Which shear strain between [100] and [001] gives BaHf2PbO6 (P4/mmm) a mean nearest-neighbour distance of 2.2216 Å? The tolerance is 0.0007 Å. Runs with r2SCAN in VASP settle this. Runs are available only at the following settings: 0, +1.8, +3.6 and +5.4 %.

At +3.6 % the result is 2.2270 Å. The value is too high. One run gives no direction. The second run, at 0 %, yields 2.2366 Å. Drawing a straight line through the last two results gives about +5.6 %. The closest setting available is +5.4 %. It yields 2.2219 Å. This lies within the tolerance, and the search ends.